## Locating the shear strain between [110] and [001] at which GaSb (zinc blende) reaches a target band gap

For GaSb (zinc blende), we search for the shear strain between [110] and [001] that brings the band gap to 0.304 eV within 0.004 eV. Each run is an r2SCAN calculation in VASP. We can run the calculation at 0, +0.75, +1.5 and +2.25 %, and at no other setting.

At 0 %, the first calculation gives 0.393 eV.
Because the first run already sat at the end of the range and came out too high, every remaining setting lies on one side of it. We therefore continued with +0.75 % and obtained 0.362 eV.
The last two points, joined by a straight line, suggest about +2.15 %. We take the nearest available setting, +2.25 %, which gives 0.306 eV.
Since this is within the tolerance, we stop here.